For ZrTiO4 (Cmmm), the aim is a minimum direct gap of 2.195 eV, within 0.006 eV. The question is what strain along [001] under uniaxial stress gets there, and PBEsol calculations in VASP 6.6.1 answer it. Runs are possible at -1.5, 0, +1.5 and +3 %, and at no other settings.

The first run, at 0 %, gives 2.213 eV.

This lies above the target. A second run at +1.5 % is needed to find the direction, and it gives 2.183 eV. Here the search comes up empty. Results for the neighbouring settings 0 % and +1.5 % enclose the target of 2.195 eV, but both miss the tolerance. Closest is +1.5 %, at 2.183 eV, and a straight line between the two results meets the target near +0.9 %.